To find a crystal among 12 crystals that contain sulfur whose maximum atomic spin moment equals 2.9 μB within 0.2 μB, we calculated the maximum atomic spin moment candidate by candidate using PBE in CP2K 2026.2. Prior to these calculations, the crystal structures were relaxed with PBEsol. Earlier calculations provide the density of states near the Fermi level for each candidate, and these values are collected in the following table.

| candidate | DOS within 0.2 eV of the Fermi level (states/eV per atom) |
|---|---|
| Sc2MnSO3 (P-6m2) | 0.225 |
| HfVS4 (P-4m2) | 0.543 |
| Co3Ge2S2 (R-3m) | 0.522 |
| La2TiVS6 (Fm-3m) | 0.427 |
| La2MnNiS6 (Fm-3m) | 0.340 |
| NiCu2SnS4 (I-4) | 0.631 |
| VMnCS (P3m1) | 0.642 |
| Mn2CuSe2S (P3m1) | 0.372 |
| LaCrAsS (P4/nmm) | 0.215 |
| RuPbSO3 (Amm2) | 0.587 |
| CrWS6 (P4/mmm) | 0.935 |
| ZnCoSO (P3m1) | 0.310 |

Earlier results for crystals that contain sulfur show that those with a higher density of states near the Fermi level mostly have a smaller maximum atomic spin moment, and this trend guided the choice among the candidates.

We began with RuPbSO3, for which the calculation yields 1.0 μB.

This is below the target, so we turned to a crystal with a lower density of states near the Fermi level, namely ZnCoSO (0.310 states/eV per atom), which gives 2.6 μB.

A straight line through the last two results puts the target at a density of states near the Fermi level of about 0.258 states/eV per atom. Of the candidates left, Sc2MnSO3 comes nearest, with 0.225 states/eV per atom. It gives 4.6 μB.

The search does not yield a crystal with the desired properties. On the basis of the results already in hand and the rule that directed the choice of candidates, such a crystal would have a density of states near the Fermi level from 0.225 states/eV per atom to 0.310 states/eV per atom, but none of the untried candidates lies in this range. The nearest approach to it came from ZnCoSO, with 2.6 μB.